# Cu2Au (CdI2 type) with the strain along [0001] under uniaxial stress varied to match a required volume per atom

The exercise asked at which strain along [0001] under uniaxial stress the volume per atom of Cu2Au (CdI2 type) reached 13.167 Å³, within 0.004 Å³. Calculations with EAM in LAMMPS were used to answer it. Runs could be carried out only at -3, -2, -1 and 0 %, so the search was restricted to these settings.

At -2 %, the first calculation gave 13.102 Å³. Given a value that was too low, and given that stretching a crystal usually gives it more volume, the search moved to -1 %. The calculation returned 13.130 Å³. A straight line through the last two runs reached the target at about +0.3 %. The nearest available setting was 0 %, which gave 13.165 Å³. The value was within the tolerance of the target, which ended the search.